Which pressure gives LiLaTi2O6 (I-42m) a minimum direct gap of 2.671 eV, within 0.010 eV? Runs with r2SCAN in VASP 6.6.1 settle this. Restrict the search to 0, 3, 6 and 9 GPa, since these are the only settings at which runs can be carried out.

The first run, at 0 GPa, gives 2.542 eV. Since the first run was already at an end of the range and came out too low, all remaining settings lie on one side. 6 GPa is next and gives 2.642 eV. A straight line through the two latest results meets the target near 7.7 GPa, so the next run is at 9 GPa: 2.691 eV. The target of 2.671 eV falls between the results for 6 GPa and 9 GPa, which are adjacent settings, yet neither result is within the tolerance. We therefore report the closest, 9 GPa, at 2.691 eV. Linear interpolation between the two places the target at roughly 7.8 GPa.